Crystals of space group F-43m with a prescribed Young's modulus

Search among 15 crystals of space group F-43m for a Young's modulus of 266.2 GPa, within 9.0 GPa. Each candidate is calculated separately with PET-MAD-S 1.6, using UPET. For each candidate, the volume per atom is already available from previous calculations:

```
candidate,volume per atom (Å³)
CaLaCd4,25.255
AlCu2Ag,13.581
BaLi4La,30.088
AlCuAgPd,14.267
Li2AlRu,13.307
LiMgAgSn,18.601
NaInGeF6,15.796
LuYCuOs,19.289
Cu4AuSn,14.158
SiGe5N8,9.582
MgIn4HgS8,22.902
BaHfMoO6,14.300
LaYMgOs,23.494
Na2CdSi,20.441
CsRbCaZnBr6,32.727
```

In earlier results for crystals of space group F-43m, the volume per atom and the Young's modulus mostly move in opposite directions: a larger volume per atom, a lower Young's modulus. This trend guides the search among the candidates.

SiGe5N8 is calculated first and gives 448.4 GPa. Since the value exceeds the target, we move to a larger volume per atom and take Na2CdSi, whose volume per atom is 20.441 Å³. The result is 46.1 GPa. Linear estimate: volume per atom about 14.500 Å³. Nearest remaining candidate: BaHfMoO6, 14.300 Å³. Result: 261.2 GPa. The tolerance is met, and the search ends with this crystal.